The task is to find, among 14 crystals of space group Pmm2, a crystal with a volume per atom of 20.55 Å³ give or take 0.50 Å³. We work through the candidates one by one, using rev-vdW-DF2 in Quantum ESPRESSO 7.5.

We already know the mean atomic mass of all candidates, as the following table shows.

| candidate | mean atomic mass (u) |
|---|---|
| V2ReWS8 | 60.7 |
| NbReW2Te8 | 139.0 |
| WMo3S8 | 60.7 |
| Al3B5P8 | 23.9 |
| InB3As2N2 | 40.6 |
| WMo3Te8 | 124.4 |
| In2B2PN3 | 40.5 |
| Si3GeC4 | 25.6 |
| Ga2B2PN3 | 29.3 |
| ReW2MoSe8 | 106.8 |
| Sn4Se3S | 93.0 |
| B5Sb3N8 | 33.2 |
| WMo3Se8 | 92.0 |
| Pt3MoTe2Se6 | 117.5 |

Among crystals of space group Pmm2, a higher mean atomic mass usually goes with a larger volume per atom, according to earlier results. This helps us decide which candidate to try next.

The search opens with Pt3MoTe2Se6, whose calculated volume per atom is 21.94 Å³. Too high. The next candidate should have a lower mean atomic mass, so we pick ReW2MoSe8, with 106.8 u, and get 20.54 Å³. This is the crystal we were looking for.